**A screen of crystals of space group I-4m2 that contain oxygen for a target effective electron mass**

The question here is which of 9 crystals of space group I-4m2 that contain oxygen has an effective electron mass of 0.717 mₑ to within 0.090 mₑ. We calculate the effective electron mass candidate by candidate with PBE, using VASP.

The following table collects the band gap for each candidate, as obtained in earlier calculations.

```
candidate   band gap (eV)
MgZn4O5               1.0
La3Ti2N3O4            1.0
TaSi2SbO8             1.0
Zr2TiSiO8             3.5
HfTiSi2O8             2.5
Zr2SiSnO8             3.4
LuNbSiGeO8            2.9
BaCaCu4O4             1.6
HfSi2PbO8             1.1
```

Earlier work on crystals of space group I-4m2 that contain oxygen shows that their band gap and effective electron mass mostly rise together: a larger band gap tends to mean a larger effective electron mass. This informs our choice. The first candidate is La3Ti2N3O4, with an effective electron mass of 0.472 mₑ. This is too low, so we turn to a crystal with a larger band gap: HfSi2PbO8, whose band gap is 1.1 eV. It gives 0.344 mₑ. Contrary to the rule of thumb, HfSi2PbO8 takes us further from the target. The band gap evidently does not decide everything, and the search goes on. To bring the result up, we pick a crystal with a larger band gap, namely BaCaCu4O4 (1.6 eV), and obtain 0.657 mₑ. This is close enough to 0.717 mₑ to satisfy the tolerance, and we take this crystal as the result.